The aim is to find, among 14 films with (11-20) faces, one with an electron affinity of 4.11 eV (tolerance 0.08 eV). Each candidate is calculated in turn with PBEsol in CP2K 2026.2.

The table lists the band gap of each candidate, taken from earlier calculations.

| candidate | crystal structure | film | band gap (eV) |
|---|---|---|---|
| GaInCu2O4(11-20) | P-3m1 | 6.3 Å | 0.365 |
| MgAlInO4(11-20) | R3m | 4.9 Å | 1.672 |
| SrTa2O6(11-20) | P-31m | 10.6 Å | 4.317 |
| SiGe(11-20) | wurtzite | 7.8 Å, H-capped | 1.685 |
| GeTe(11-20) | R3m | 10.4 Å | 0.553 |
| Si(11-20) | P6_3/mmc | 5.7 Å, H-capped | 2.322 |
| CaCuP(11-20) | P6_3/mmc | 6.0 Å | 0.490 |
| GaAlN2(11-20) | P3m1 | 7.9 Å | 2.164 |
| Al2TeC(11-20) | R3m | 12.7 Å | 0.306 |
| Sn3Te2Se(11-20) | P-3m1 | 8.7 Å | 0.367 |
| RbSrCO3F(11-20) | – | 8 Å, O at the surface | 3.635 |
| InCuO2(11-20) | R-3m | 5.0 Å | 0.297 |
| RbYS2(11-20) | R-3m | 6.1 Å | 1.706 |
| BaTiSe3(11-20) | P3m1 | 4.5 Å | 1.611 |

Earlier results show that, for films with (11-20) faces, the electron affinity is mostly smaller when the band gap is larger. This guides which candidate comes next.

We start with MgAlInO4(11-20), which gives 3.95 eV. Since the value is too low, we pick BaTiSe3(11-20) with its smaller band gap (1.611 eV) and obtain 3.41 eV. Contrary to the rule of thumb, BaTiSe3(11-20) moved the result away from the target. The band gap alone does not decide, and the search continues. Since the value is too low, we pick CaCuP(11-20) with its smaller band gap (0.490 eV) and obtain 3.73 eV. Below the target, hence Al2TeC(11-20) next, whose band gap of 0.306 eV is smaller. Result: 4.12 eV. The target, 4.11 eV, is met within tolerance, so the search ends with this crystal after four runs.